At which pressure does the lattice parameter a of In2Te3 (R-3m) come to 4.261 Å, within 0.002 Å? This was determined from r2SCAN+D3(BJ) calculations performed in VASP 6.6.1. Runs are available at 0, 0.5, 1 and 2 GPa and at no other settings.

We began at 0 GPa, which yielded 4.270 Å. It is known that pressure usually shortens the lattice parameters. With the current value too high, the search moved to 1 GPa, where the result was 4.249 Å.

A straight line through the last two points reaches the target at about 0.43 GPa. The nearest available setting is 0.5 GPa, which gave 4.260 Å. With 4.260 Å at 0.5 GPa, the target was met. In total, three runs were required.